Calculations with PBE+D4 in CP2K 2026.2 are used to find the thickness of a film with (010) faces at which Ba3P4 (Fdd2) has a minimum direct gap of 0.509 eV, within 0.030 eV. All structures had previously been relaxed using r2SCAN. The available settings are limited to 4.6, 9.2, 13.8 and 18.3 Å.

The initial calculation is performed at 4.6 Å and yields 1.208 eV. The first run was made at one end of the available settings, and its value was too high. Only settings on one side remain, so 9.2 Å was run next. It gave 0.664 eV. The last step went the right way but not far enough, so 13.8 Å, further on, is run next. It gives 0.576 eV. As the last step fell short, the search continues in the same direction at 18.3 Å, where 0.505 eV is found. This is within the tolerance, and the search ends after four runs.